We seek the share of La replaced by Y at which LaAlO3 (cubic perovskite) has a lattice parameter a of 3.81 Å, to within 0.01 Å, and determine it with PBE calculations in the unnamed code. We are restricted to the settings 0, 25, 50, 75 and 100 %, since these are the only ones for which calculations can be run.

Starting at 100 %, we find 3.71 Å. Because the opening run used a setting at the end of the range and fell short, every remaining candidate lies on a single side of it. We take 75 % next and obtain 3.74 Å.

A straight line through the last two points meets the target at about 17 %. The nearest available setting, 25 %, yields 3.79 Å. The last two runs, joined by a straight line, point to roughly 5 %. At 0 %, the nearest available setting, the result is 3.81 Å. The result meets the target of 3.81 Å within the tolerance, which ends the search after four runs.